Among 10 silver-doped crystals, which one has a substitution energy of 7.976 eV, within 0.300 eV? I find out with HSE06 calculations in the unnamed plane-wave code, one crystal at a time. Here is the distance to the site's neighbours of each candidate, as known from previous calculations.

| candidate | crystal structure | defect | mean distance to neighbours (Å) |
|---|---|---|---|
| Ba2MgGa7 | P-4m2 | Ag-doped, cell of 40 atoms | 2.68 |
| CuAu | P4/mmm | Ag-doped, cell of 32 atoms | 2.77 |
| In2S3 | R-3c | Ag-doped, cell of 40 atoms | 2.60 |
| Ta3Au | Pm-3n | Ag-doped, cell of 32 atoms | 2.91 |
| Nb3Au2 | I4/mmm | Ag-doped, cell of 25 atoms | 3.03 |
| Pt2Si | I4/mmm | Ag-doped, cell of 24 atoms | 2.73 |
| SnO2 | Pbcn | Ag-doped, cell of 24 atoms | 2.07 |
| Fe | fcc | Ag-doped, cell of 27 atoms | 2.66 |
| SrTiO3 | I4/mcm | Ag-doped, cell of 40 atoms | 2.02 |
| HfN | rock salt | Ag-doped, cell of 54 atoms | 2.39 |

For silver-doped crystals, a larger distance to the site's neighbours has mostly gone with a lower substitution energy in earlier results, and this guides my choice.

1. For Ag-doped Nb3Au2, the first candidate, I get a substitution energy of 0.703 eV.
2. I need a higher value, so I go to a crystal with a smaller distance to the site's neighbours. For Ag-doped HfN, with 2.39 Å, I get 4.399 eV.
3. Too low. The next candidate should have a smaller distance to the site's neighbours, so I pick Ag-doped SnO2 (2.07 Å), which gives 7.866 eV.

With this result I have found the crystal I was looking for.